**Screening crystals of space group P3m1 that contain sulfur for a chosen value of the formation energy**

To find which of 10 crystals of space group P3m1 that contain sulfur reaches a formation energy of -0.5083 eV/atom within 0.0200 eV/atom, the candidates are calculated one by one with PBEsol+D3(BJ) in GPAW.

Listed in the following table is the volume per atom of each candidate, as obtained in earlier calculations.

\begin{tabular}{lr}
\hline
candidate & volume per atom (Å³) \\
\hline
Zn4TeSe2S & 22.10 \\
Zn2SeS & 20.13 \\
Al4TeSe2S & 23.99 \\
Zn3BeS4 & 17.51 \\
Ga4TeSeS2 & 22.92 \\
Ga8Te2Se3S3 & 23.31 \\
NaLiS2 & 18.03 \\
BeCdSeS & 19.81 \\
Ga4Te2SeS & 25.04 \\
Ga4TeSe2S & 23.60 \\
\hline
\end{tabular}

For crystals of space group P3m1 that contain sulfur, earlier results indicate that a larger volume per atom usually comes with a higher formation energy. The search uses this as a guide.

With Zn4TeSe2S as the first candidate, the result is -0.5605 eV/atom. The result is too low, so the next candidate should have a larger volume per atom: Ga4TeSeS2, at 22.92 Å³, which gives -0.5199 eV/atom. Since the result is close enough to the target of -0.5083 eV/atom, this is the crystal sought, found after two runs.